# Finding the pressure that gives NaInSe2 (R-3m) a chosen transverse speed of sound

I want to find the pressure at which NaInSe2 (R-3m) has a transverse speed of sound of 2.40 km/s, within 0.01 km/s. For this I use PBEsol in Quantum ESPRESSO 7.5. My calculations are limited to the following settings: 0, 1, 2 and 4 GPa.

At 0 GPa I obtain 2.21 km/s. Since the first run sat at the edge of the range and fell short, I can only move in one direction. I take 1 GPa and obtain 2.27 km/s. Drawing a straight line through the last two results, I expect the target near 3.2 GPa. I take the closest available setting, 4 GPa, and get 2.40 km/s. The result lies within the tolerance of the target, so I am done after three runs.